**Searching crystals that contain antimony for a wanted Debye temperature**

The target was a Debye temperature of 225.58 K, within 8.00 K. The candidates were 14 crystals that contain antimony. I calculated one at a time, with MACE-MPA-0+D3(BJ) in MACE. Here is the mean nearest-neighbour distance of each candidate from earlier calculations.

```
candidate           mean nearest-neighbour distance (Å)
Al4Ga2Sb3AsP2 (P1)                                2.431
Al6SbAs2P3 (Cm)                                   2.392
Ga2In2Sb3As (R3m)                                 2.659
Al2Ga2SbAs3 (Cmm2)                                2.484
In4SbAs2P (P3m1)                                  2.637
AlSb (zinc blende)                                2.659
GaAlSb2 (Pmn2_1)                                  2.650
Ga6SbAs2P3 (Cm)                                   2.396
CaSbAsO6 (P312)                                   1.941
In3SbAs2 (Cmc2_1)                                 2.680
Pb4BiSb3O14 (R-3m)                                2.219
Ga6SbAs5 (P3m1)                                   2.473
In6SbAs2P3 (Cm)                                   2.591
Ga2SbAs (Pmc2_1)                                  2.513
```

Earlier results for crystals that contain antimony show that those with a larger mean nearest-neighbour distance mostly have a lower Debye temperature. I used that to pick the next candidate.

1. The first run was for In4SbAs2P. It gave a Debye temperature of 209.50 K.
2. That is too low, so I picked a crystal with a smaller mean nearest-neighbour distance: In6SbAs2P3, at 2.591 Å. It gave 230.67 K.

This one fits, so I stopped here.